## Finding the biaxial strain in the (11-20) plane that gives ZrWMo2N4 (P-3m1) a chosen density

At what biaxial strain in the (11-20) plane does the density of ZrWMo2N4 (P-3m1) come to 10.09 g/cm³, give or take 0.01 g/cm³? This search answers the question with SevenNet-l3i5 calculations run in SevenNet. Runs are available at -1.5, -1, -0.5 and 0 % and at no other settings.

A first calculation at −1.5 % returns 10.12 g/cm³.

The value obtained so far is too high. Since stretching a crystal usually lowers its density, the next run uses −1 %, which gives 10.09 g/cm³.

This is within the tolerance, so the search is complete.